### On finding a specified density among crystals that contain nickel

One of 11 crystals that contain nickel is to be identified whose density comes to 10.350 g/cm³, within 0.200 g/cm³. The candidates are calculated in turn with PET-OMAD-S in UPET 0.3.1.

The mean atomic mass of each candidate is already known and is listed in the following table.

| candidate | mean atomic mass (u) |
|---|---|
| NiPtSi4 (P4/mmm) | 61.0 |
| TiGaNi2 (Heusler) | 58.7 |
| ZrNbNi2 (Pm) | 75.4 |
| Sc2AlNi3 (P-3m1) | 48.8 |
| NiCu3 (Cu3Au type) | 62.3 |
| Al2CoNi (P4/mmm) | 42.9 |
| NiIr3 (P-6m2) | 158.8 |
| Co2Ni2RuSi10 (R3m) | 41.1 |
| Ba2NiPtSe6 (P-3m1) | 100.2 |
| Sc2Ni2Sn (P4/mbm) | 65.2 |
| NiAg (R-3m) | 83.3 |

Among crystals that contain nickel, a higher mean atomic mass has mostly gone with a higher density in earlier results, and the choice is made accordingly. The first candidate is Sc2AlNi3, whose density comes out as 5.779 g/cm³. This is too low, so a crystal with a higher mean atomic mass is taken next: NiAg, with a mean atomic mass of 83.3 u. It gives 10.220 g/cm³. The result for NiAg, 10.220 g/cm³, meets the target of 10.350 g/cm³. The search ends after two runs.